# Finding the biaxial strain in the (001) plane that gives Al3In3Co2Au2 (Pm) a target mean nearest-neighbour distance

Target: a mean nearest-neighbour distance of 2.549 Å for Al3In3Co2Au2 (Pm), within 0.002 Å. I vary the biaxial strain in the (001) plane and calculate with PBE, using Quantum ESPRESSO. Only -2.4, -1.2, 0, +1.2 and +2.4 % can be computed, so I stay with those.

At +1.2 % the result is 2.569 Å.

Current result: too high. Because stretching a crystal usually moves its atoms apart, the next setting is 0 %. It gives 2.558 Å.

From a straight line through the last two runs: about -1.0 %. Next run at -1.2 %, the closest I can use. Result: 2.548 Å.

That is within the tolerance, so I stop here.